## Worked example: searching crystals that contain tantalum for a target formation energy

The task: among 12 crystals that contain tantalum, find one with a formation energy of -2.96 eV/atom, give or take 0.10 eV/atom. Each candidate is calculated separately with LDA, using VASP 6.6.1.

We start from the mean nearest-neighbour distance of the candidates, which earlier calculations provide:

| candidate | structure | mean nearest-neighbour distance (Å) |
|---|---|---|
| Ta3Ga2 | P4/mbm | 2.529 |
| TaW3Si5 | Cm | 2.530 |
| SrTaSeO2 | P4/mmm | 2.294 |
| Mg2ScTaO6 | Fm-3m | 2.115 |
| K2TaSbO6 | P4/mmm | 2.137 |
| TaNbCr2Al2C2 | P3m1 | 2.171 |
| Ba2TiTaO6 | Fm-3m | 2.161 |
| Ba2TaRuO6 | Fm-3m | 2.153 |
| LiTaO3 | C2/m | 1.977 |
| TaNbMoC3 | I4mm | 2.173 |
| TaNb2N3 | P-6m2 | 2.203 |
| TiTaO4 | P-4m2 | 1.972 |

This trend holds for crystals that contain tantalum in earlier results: a larger mean nearest-neighbour distance mostly comes with a higher formation energy. It helps us decide which candidate to try. The first candidate is Mg2ScTaO6. Its formation energy comes out as -2.82 eV/atom. Since the result exceeds the target, the next candidate has a smaller mean nearest-neighbour distance. This is LiTaO3 (1.977 Å), which gives -2.98 eV/atom. This crystal meets the target, and we have found it after two runs.